We have 12 crystals that contain aluminium and want one with a formation energy of −1.46 eV/atom, give or take 0.10 eV/atom. The formation energy is calculated with PBE, using CP2K 2026.2, for one crystal at a time.

The following table gives the volume per atom for each candidate, as obtained in earlier calculations.

```
candidate	structure	volume per atom (Å³)
Al2GaN3	P3m1	11.063
Al5Cu4Ir3	Cmm2	14.043
Al3Ir	Cu3Au type	14.480
AlCo	WC type	12.304
Al5Ni	R-3c	15.042
Y2ScAlO6	P4/mmm	11.588
Y4AlN5	C2/m	13.700
Al3Sb2P	P3m1	26.966
AlGaIn2SbAs3	R3m	28.539
La2YAl3O9	Cmmm	10.823
Al3Ga2Sb2As2P	Cm	25.656
YAlO3	Pnma	10.434
```

Earlier results for crystals that contain aluminium suggest a trend: a larger volume per atom usually comes with a higher formation energy. The choice of candidates follows this trend.

1. We begin with Y2ScAlO6, which gives −3.09 eV/atom.
2. Too low. We therefore choose Al5Ni, with a larger volume per atom of 15.042 Å³, and obtain −0.09 eV/atom.
3. Drawing a straight line through the two latest results, we expect the target at a volume per atom of about 13.465 Å³. We take Y4AlN5, at 13.700 Å³, and obtain −1.51 eV/atom.

This crystal meets the target of −1.46 eV/atom within the tolerance, so it is the one we were looking for. The search took three runs.